## Searching crystals of two elements for a target effective electron mass

Among 9 crystals of two elements, one with an effective electron mass of 0.383 mₑ to within 0.010 mₑ is sought. Each candidate in turn is calculated with PBEsol in Elk 10.4.9.

Previous calculations provide the minimum direct gap for all candidates.

| candidate | structure | minimum direct gap (eV) |
|---|---|---|
| GaP | wurtzite | 1.3 |
| RbH | rock salt | 2.7 |
| CdS | wurtzite | 1.1 |
| NaCl | rock salt | 5.0 |
| SrF2 | fluorite | 7.0 |
| SrS | rock salt | 2.8 |
| CaF2 | fluorite | 7.5 |
| Na2Se | antifluorite | 2.0 |
| MgS | wurtzite | 3.3 |

For crystals of two elements, previous results indicate that the effective electron mass is mostly larger where the minimum direct gap is larger. The search uses this to select candidates.

First, Na2Se is calculated. Its effective electron mass comes out as 0.226 mₑ. Too low a result calls for a larger minimum direct gap. The choice falls on NaCl, whose minimum direct gap is 5.0 eV, and it gives 0.390 mₑ. The result agrees with 0.383 mₑ within the tolerance, which identifies this crystal as the one sought.